CaGaGeH (P3m1): adjusting share of Ge replaced by Sn to reach a chosen volume per atom

We want to find the share of Ge replaced by Sn at which the volume per atom of CaGaGeH (P3m1) reaches 17.33 Å³, within 0.20 Å³. To answer this, we run calculations with PBEsol in ABINIT. The calculations are possible at 0, 33.3, 66.7 and 100 % and at no other setting.

The search starts at 66.7 %, where the result is 18.73 Å³. The value lies above the target. Since a single run does not tell us the direction, we try 33.3 % next and obtain 17.86 Å³.

Drawing a straight line through the last two results, we place the target at about 13 %. At 0 %, the nearest setting we can use, the result is 16.97 Å³. The target of 17.33 Å³ lies between the results for 0 % and 33.3 %, two neighbouring settings, but neither result falls within the tolerance. The closest is 0 %, with 16.97 Å³. A straight line between the two results reaches the target at about 13 %.